This brief searches 12 films with (111) faces for one whose work function is 4.17 eV, to within 0.06 eV. Each candidate is calculated in turn with PBE, using Quantum ESPRESSO 7.5.

Earlier calculations give the mean nearest-neighbour distance for every candidate, as shown in the table.

```
candidate       crystal structure                    film  mean nearest-neighbour distance (Å)
Co3W(111)              Cu3Au type                   6.2 Å                                 2.50
FeSi2(111)               fluorite                  15.6 Å                                 2.31
Tl(111)                       bcc                  16.1 Å                                 3.34
Ag(111)                       fcc                   9.6 Å                                 2.92
Ta(111)                       bcc                   3.8 Å                                 2.57
Au(111)                       bcc                  12.4 Å                                 2.77
Ti3Sn(111)             Cu3Au type                   9.6 Å                                 2.81
LiCd(111)                   Fd-3m                  15.5 Å                                 2.85
NiPt3(111)             Cu3Au type                   9.0 Å                                 2.70
Zr2Ir3Ru3(111)                  –  9 Å, Ru at the surface                                 2.73
Zr3Al(111)             Cu3Au type                   7.6 Å                                 3.02
NbIr3(111)             Cu3Au type                   4.5 Å                                 2.61
```

Earlier results indicate that, for films with (111) faces, the work function is mostly smaller where the mean nearest-neighbour distance is larger. The choice of candidates follows this pattern.

Calculating Co3W(111) first gives a work function of 5.13 eV. This is too high, so a crystal with a larger mean nearest-neighbour distance is tried next: Ag(111), whose mean nearest-neighbour distance is 2.92 Å. It gives 4.50 eV. A linear estimate from the last two results places the target near a mean nearest-neighbour distance of 3.14 Å. The closest remaining candidate is Zr3Al(111) (3.02 Å), which yields 4.01 eV. The search ends here without a match. From the results so far and the rule that guided the search, the wanted crystal should have a mean nearest-neighbour distance between 2.92 Å and 3.02 Å, but none of the untried candidates falls in that range. The closest result came from Zr3Al(111), at 4.01 eV.